The goal is to find the biaxial strain in the (0001) plane that gives ZnS (R3m) a volume per atom of 19.37 Å³, within 0.03 Å³. Calculations with r2SCAN in the unnamed plane-wave code are used for this. We were limited to runs at -0.8, 0, +0.8 and +1.6 %.

I started at 0 %. This gives 19.58 Å³.
So far the result is too high. Since stretching a crystal usually gives it more volume, the next setting should be -0.8 %. The run with -0.8 % gives 19.36 Å³.
This value is close enough to 19.37 Å³. No further runs are needed.
An interpolation between the runs gives about -0.764 % for exactly 19.37 Å³.